The goal is to find the biaxial strain in the (001) plane that gives NbGa3 (I4/mmm) a strain normal to the plane of 0.63 %, within 0.07 %. Calculations with PBEsol in GPAW 26.7.0 are used for this. Results can be computed for -1.5, -0.75, +0.75 and +1.5 %, but not for any other setting.

The search begins at +1.5 %. Here the result is −0.65 %. So far the result is too low. Since a crystal that is stretched in a plane usually gets thinner across it, the next setting should be +0.75 %. The run with +0.75 % gives −0.33 %. A linear estimate from the last two runs puts the target near −1.50 %. The closest setting I can use is −1.5 %. The result there is 0.65 %. This value is close enough to 0.63 %. No further runs are needed.

Here are all the runs in the order they were carried out.

```
strain (%)  normal strain (%)
1.5                     −0.65
0.75                    −0.33
−1.5                     0.65
```